## Finding the biaxial strain in the (100) plane that gives Cu2SiSe3 (Cc) the median optical transition energy we want

Which biaxial strain in the (100) plane gives Cu2SiSe3 (Cc) a median optical transition energy of 10.68 eV, to within 0.04 eV? We find out by calculating with r2SCAN (shifted to the LC-ωPBE gap) in VASP 6.6.1. The runs are limited to 0, +1.5, +3 and +4.5 %, and nothing in between.

We start at +1.5 % and get 10.47 eV. We're below the target, but with a single run we can't tell which direction helps. So we run at +3 % and get 10.22 eV. If we draw a straight line through the last two points, it reaches the target near +0.2 %. We run the closest available setting, 0 %, and get 10.67 eV. That is within the tolerance, so we stop here after three runs.